## Searching crystals of four elements for a target effective hole mass

Target: an effective hole mass of 1.507 mₑ, within 0.050 mₑ, among 10 crystals of four elements. Candidates were calculated one by one with PBE in VASP 6.6.1.

The minimum direct gap of each candidate is already known from earlier calculations:

\begin{tabular}{lrr}
\hline
candidate & structure & minimum direct gap (eV) \\
\hline
HfTi2Pb3O9 & P4mm & 2.69 \\
Al2Ga2AsP3 & Amm2 & 1.41 \\
AlBSbP & P3m1 & 1.08 \\
AlGa2In3N6 & P3m1 & 0.30 \\
Mg3PbTe2Se2 & R3m & 1.29 \\
SiGe7Sn2C10 & C2 & 1.47 \\
AlGa3In3P7 & R3m & 0.69 \\
SrScGaO4 & I4mm & 3.43 \\
CsRbMg2Br6 & P-6m2 & 3.92 \\
Al5Ga2BN8 & P3m1 & 2.92 \\
\hline
\end{tabular}

The choice is guided by earlier results for crystals of four elements: in these, a larger minimum direct gap usually comes with a larger effective hole mass.

First up is Mg3PbTe2Se2: its effective hole mass comes out at 0.358 mₑ.

Too low. A larger minimum direct gap should help, so CsRbMg2Br6 (3.92 eV) comes next, giving 1.520 mₑ.

This crystal matches the target of 1.507 mₑ, and the search stops.